Determination of the biaxial strain in the (110) plane at which ScAlN2 (P4/mmm) attains a specified strain normal to the plane

A value of the biaxial strain in the (110) plane is sought for which ScAlN2 (P4/mmm) has a strain normal to the plane of 1.0 %, within 0.1 %. The strain normal to the plane is calculated with LDA using CP2K. Only the settings -1.6, -0.8, +0.8 and +1.6 % can be used for runs.

The search is begun at +0.8 %, where −0.5 % is found. So far the value is too low. It is known that a crystal that is stretched in a plane usually gets thinner across it, and the search is therefore moved to −0.8 %, where 0.5 % results.

A straight line through the last two runs reaches the target at about −1.60 %. The nearest available setting, −1.6 %, gives 1.0 %. The tolerance is met, and no further runs are needed. In all, three runs were made.

The calculations referred to above are collected in the table that follows, listed in sequence.

| strain (%) | normal strain (%) |
|---|---|
| 0.8 | −0.5 |
| −0.8 | 0.5 |
| −1.6 | 1.0 |